### Dependence of the volume per atom of Be2SiGeP4 (I-4) on share of P replaced by As

Calculations with HSE06 in VASP 6.6.1 are used to find the share of P replaced by As at which Be2SiGeP4 (I-4) has a volume per atom of 16.895 Å³, within 0.100 Å³. Only the settings 0, 25, 50, 75 and 100 % are available for runs.

A first run is made at 75 % and gives 18.619 Å³. This is too high, and one run does not show which way to go, so a second run is made at 25 %. It gives 17.469 Å³. From a straight line through the two most recent results, the target is expected near 0 %. At 0 %, the closest available setting, 16.911 Å³ is obtained. The tolerance is met, and the search is concluded after three runs.